Among 9 films with (0001) faces, I want the one whose ionisation energy comes to 5.57 eV within 0.06 eV. The ionisation energy is calculated with PBE+D3 in GPAW 26.7.0, candidate by candidate. I did not relax the structures with the method used for these numbers. They were relaxed with PBE first. Table of band gap for the candidates, taken from earlier calculations:

| candidate | crystal structure | film | band gap (eV) |
|---|---|---|---|
| Al2O3(0001) | R-3c | 13.1 Å | 4.76 |
| K3P(0001) | P6_3/mmc | 5.1 Å | 0.25 |
| AlGaO3(0001) | R-3 | 8.9 Å | 3.45 |
| Ge3N4(0001) | – | 8 Å, N at the surface | 0.64 |
| Ge15P2N18(0001) | – | 8 Å, P at the surface | 0.91 |
| Ge15As2N18(0001) | – | 8 Å, As at the surface | 0.85 |
| Si3N4(0001) | P6_3/m | 4.4 Å | 1.20 |
| In2O3(0001) | R-3c | 4.9 Å | 1.15 |
| Ge15Sb2N18(0001) | – | 8 Å, Sb at the surface | 0.72 |

In earlier results for films with (0001) faces, band gaps and ionisation energies mostly rise together, a larger band gap with a higher ionisation energy. That guides which candidate I try.

1. I start with Al2O3(0001): 6.51 eV.
2. Above target, so I go to AlGaO3(0001), with a smaller band gap of 3.45 eV, and get 6.62 eV.
3. The result for AlGaO3(0001) moved away from the target, against the rule of thumb, so band gap is not all that counts. I carry on. Since the value is too high, I pick Si3N4(0001), whose band gap is smaller at 1.20 eV. Result: 5.68 eV.
4. Drawing a straight line through the last two points, I expect the target near a band gap of 0.94 eV. I take Ge15P2N18(0001) (0.91 eV) and get 5.55 eV.

This is the crystal I was looking for, and the search ends after four runs.